**Searching among crystals of space group P-4m2 that contain tellurium for a particular mean nearest-neighbour distance**

Among 10 crystals of space group P-4m2 that contain tellurium, I looked for a mean nearest-neighbour distance of 2.6032 Å to within 0.0080 Å, calculating one candidate at a time with SevenNet-0 in SevenNet 0.13.0. For every candidate, the mean atomic mass is already known:

| candidate | mean atomic mass (u) |
|---|---|
| CuBiTe2 | 132 |
| MgZnTe2 | 86 |
| MgCdTe2 | 98 |
| ZnCdTe2 | 108 |
| Be2TeSe | 56 |
| LaScCo2Te2 | 93 |
| CuSbTe2 | 110 |
| CuAsTe2 | 98 |
| Cd2TeSe | 108 |
| Zn2TeSe | 84 |

Earlier results for crystals of space group P-4m2 that contain tellurium show that those with a higher mean atomic mass mostly have a larger mean nearest-neighbour distance, and I used this to guide my choice.

I began with Cd2TeSe and got 2.7494 Å. Since the value is too high, I chose MgZnTe2, with a mean atomic mass of 86 u, which is lower. The result is 2.7196 Å. The result is above the target, so I picked Be2TeSe, whose mean atomic mass is lower at 56 u. It gives 2.3194 Å. A straight line through the last two results puts the target at a mean atomic mass of about 77 u. Of the remaining candidates, Zn2TeSe comes nearest (84 u), and it gives 2.5547 Å. So the trail goes cold. The rule behind my search, read together with the values already in hand, points to a mean atomic mass somewhere from 84 u to 86 u. None of the untried crystals has one there. Of everything I computed, Zn2TeSe came nearest, with 2.5547 Å.